Finding the pressure at which Ir (fcc) reaches a given lattice parameter a

At what pressure does the lattice parameter a of Ir (fcc) reach 3.824 Å, to within 0.003 Å? We answer this with calculations using MEAM in LAMMPS. Only the settings 0, 5, 10 and 20 GPa are open to calculation, so the search proceeds over this list alone.

Our first run is made at 0 GPa, and it gives 3.840 Å.
At this stage the value is too high. It is known that pressure usually shortens the lattice parameters, and so the setting 10 GPa should bring the value closer to the target. The run gives 3.808 Å.
If the last two results are joined by a straight line, the target falls at about 5.0 GPa. We calculate at 5 GPa, the available setting nearest to it, and get 3.823 Å.
That is close enough to 3.824 Å to meet the tolerance, and the search is therefore finished.